# Finding the strain along [0001] under uniaxial stress that gives TeO3 (R-3c) a chosen minimum direct gap

The aim is to find the strain along [0001] under uniaxial stress at which TeO3 (R-3c) has a minimum direct gap of 3.23 eV, within 0.02 eV. The runs were made with GLLB-SC in GPAW 26.7.0. The calculations start from structures that had been relaxed beforehand with r2SCAN. For this question the available settings are -1.5, 0, +1.5 and +3 %. No other values can be computed.

The first run, at 0 %, gives 3.12 eV. This lies below the target. To see which way the value moves, a second run is made at +1.5 %, which gives 2.98 eV.

The last two results, joined by a straight line, reach the target at about −1.2 %. A run at −1.5 %, the nearest setting, gives 3.23 eV. This is within the tolerance of the target, so the search ends after three runs.

Below, the same runs are summarized in a single table, ordered as they were carried out.

| strain (%) | minimum direct gap (eV) |
|---|---|
| 0 | 3.12 |
| 1.5 | 2.98 |
| −1.5 | 3.23 |